# Using strain along [110] under uniaxial stress to adjust the volume per atom of BaCaTi2O6 (P4/mmm)

Our task is to find the strain along [110] under uniaxial stress that brings the volume per atom of BaCaTi2O6 (P4/mmm) to 12.47 Å³, within 0.01 Å³. Each trial is a calculation with PBE, run in VASP. Only a fixed set of settings can be run: -1.6, -0.8, 0, +0.8 and +1.6 %.

The search begins at 0 %, and this run gives 12.36 Å³.

Here the result is too low. Since stretching a crystal usually gives it more volume, we can tell where to look rather than guess. The next run uses +1.6 %, and it yields 12.47 Å³. We are now within the tolerance, and the search is complete.